The target is a minimum direct gap of 1.025 eV for WMoTe4 (P-6m2), with a tolerance of 0.010 eV. The setting to be varied is the biaxial strain in the (0001) plane. All runs use rev-vdW-DF2 in Quantum ESPRESSO. Only the settings -1.6, -0.8, 0, +0.8 and +1.6 % can be computed. Values between them are not available.

A first calculation at 0 % yields 0.896 eV.

So far the value is too low. To learn which way to go, we calculate at +1.6 % as well. This gives 0.777 eV.

On a linear estimate, the target lies at about -1.73 %. The nearest setting we can use is -1.6 %. There the value is 1.030 eV.

This is within the tolerance. No further run is needed.

All runs are collected in the following table. They appear in the order of calculation.

```
strain (%)  minimum direct gap (eV)
0                             0.896
1.6                           0.777
-1.6                          1.030
```